Objective: a maximum zone-centre phonon frequency without LO shift of 678.6 cm⁻¹ ± 20.0 cm⁻¹ among 8 crystals that contain scandium. Method: PBEsol in the unnamed plane-wave code, one candidate per run.

Starting point: mean nearest-neighbour distance per candidate, from earlier calculations.

```
candidate,mean nearest-neighbour distance (Å)
LuScZr2O7 (Imma),2.100
YSc2AlN4 (I4/mmm),2.140
Sc2Al3BN6 (Cm),1.773
ScAlIn2O6 (R3),1.986
ScTlSe2 (R-3m),2.832
ScTaO4 (Pmn2_1),1.908
Sc3GaN4 (C2/m),2.184
Sc2Al4FeGe2 (I4/mmm),2.541
```

For crystals that contain scandium, earlier results link a larger mean nearest-neighbour distance to a mostly lower maximum zone-centre phonon frequency without LO shift. The next candidate is chosen on that basis.

The first candidate is Sc2Al4FeGe2. Its maximum zone-centre phonon frequency without LO shift comes out as 398.6 cm⁻¹.

Too low. Moving to a smaller mean nearest-neighbour distance, YSc2AlN4 (2.140 Å) is calculated and yields 538.6 cm⁻¹.

The result is too low. ScTaO4, with a smaller mean nearest-neighbour distance (1.908 Å), follows and gives 980.8 cm⁻¹.

Fitting a straight line to the last two results gives a mean nearest-neighbour distance near 2.067 Å. LuScZr2O7, with 2.100 Å, is closest among those left and returns 787.8 cm⁻¹.

Result of four runs: the target of 678.6 cm⁻¹ was not reached. According to the data collected and the rule used to choose candidates, the wanted crystal should have its mean nearest-neighbour distance between 2.100 Å and 2.140 Å. No untried candidate lies in that interval. The nearest value was 787.8 cm⁻¹, for LuScZr2O7.